At which volume per atom does the pressure of Cr (Pm-3m) come to 0 GPa, within 1 GPa? Calculations with RPBE, run in VASP 6.6.1, are used to find out. Runs can be carried out at 12.056, 12.58, 13.104 and 13.628 Å³, and nowhere in between.

The first run, at 12.056 Å³, gives 18 GPa. At this stage the result is too high. It is known that a smaller volume means a higher pressure, so the search moved to 13.104 Å³, which gave 0 GPa. The result is within the tolerance, and no further runs are needed.